Target: a minimum optical phonon frequency of 16 cm⁻¹, within 3 cm⁻¹. Candidates: 10 crystals of space group P3m1. Method: PET-OMat-S in UPET 0.3.1, one crystal per run. The bulk moduli of the candidates, known from earlier calculations, are as follows:

| candidate | bulk modulus (GPa) |
|---|---|
| InNiCu | 95 |
| AlCoIr2 | 224 |
| MnZn3Cd2O6 | 106 |
| TaNbN | 235 |
| MgCdAsCl | 29 |
| Mg2Hg2SeS3 | 50 |
| AlIn5As3P3 | 56 |
| Ga6Sb3As2P | 52 |
| Ga2InBSb4 | 48 |
| ZrHfCN | 229 |

We rely on a trend seen earlier for crystals of space group P3m1: where the bulk modulus is higher, the minimum optical phonon frequency is mostly higher as well. This helps decide which candidate comes next.

The calculation for InNiCu, our first candidate, returns 73 cm⁻¹.

That is above the target, so the next candidate should have a lower bulk modulus: Ga2InBSb4, whose bulk modulus is 48 GPa. It gives 15 cm⁻¹.

That result is within the tolerance, so this crystal is the one sought.